Out of 12 crystals of space group I4/mmm, the search looks for one with a Fermi velocity of 4.0 ×10⁵ m/s ± 0.1 ×10⁵ m/s. Each candidate is calculated in turn with LDA in CP2K. Structural relaxation was carried out separately, with PBEsol, before the properties were computed. The mean atomic mass of each candidate is already known and is listed below.

```
candidate,mean atomic mass (u)
TiGa3,64.3
Zr2Cu,82.0
TiH2,16.6
VNi3,56.8
Ti2InCu,68.5
VAl3,33.0
Mn3Ga,58.6
FeCo2,57.9
FeNi3,58.0
Cr2Al,43.7
MnGaNi2,60.5
Ti2AlCu,46.6
```

In earlier results for crystals of space group I4/mmm, the Fermi velocity was mostly higher when the mean atomic mass was higher. This tendency is used to select among the candidates.

Cr2Al is taken first. Its Fermi velocity comes out as 2.8 ×10⁵ m/s.

Since the result is below target, TiGa3 is chosen for its higher mean atomic mass of 64.3 u. It gives 5.5 ×10⁵ m/s.

On a straight line through the last two points, the target corresponds to a mean atomic mass of approximately 52.9 u. The nearest remaining crystal, VNi3 (56.8 u), gives 2.7 ×10⁵ m/s.

A linear estimate from the last two results places the target near a mean atomic mass of 60.3 u. The closest remaining candidate is MnGaNi2, at 60.5 u, which yields 4.6 ×10⁵ m/s.

As the result exceeds the target, the next candidate should have a lower mean atomic mass. FeCo2, with 57.9 u, yields 4.0 ×10⁵ m/s.

This value lies within the tolerance, which identifies the crystal sought. The search stops after five runs.